The goal is the biaxial strain in the (100) plane at which Sc3AlN4 (Pmmm) has a maximum zone-centre phonon frequency without LO shift of 638 cm⁻¹, to within 2 cm⁻¹. Runs use MACE-MPA-0 in MACE. Settings available for runs: -0.75, 0, +0.75 and +1.5 %. Intermediate values are not covered.

A first run at 0 % yields 649 cm⁻¹.
Too high, but one run alone gives no direction. A second run at +1.5 % gives 633 cm⁻¹.
A straight line through the last two runs reaches the target at about +1.03 %. The nearest available setting is +0.75 %, which gives 641 cm⁻¹.
The closest result is 641 cm⁻¹ for +0.75 %, which is still outside the tolerance. Its neighbour setting gives a result on the other side of 638 cm⁻¹, so the target lies between +0.75 % and +1.5 %. A straight line through both results crosses the target at about +1.03 %.

For reference, the runs described above are listed here in order of execution.

| strain (%) | max. phonon at Γ, no LO shift (cm⁻¹) |
|---|---|
| 0 | 649 |
| 1.5 | 633 |
| 0.75 | 641 |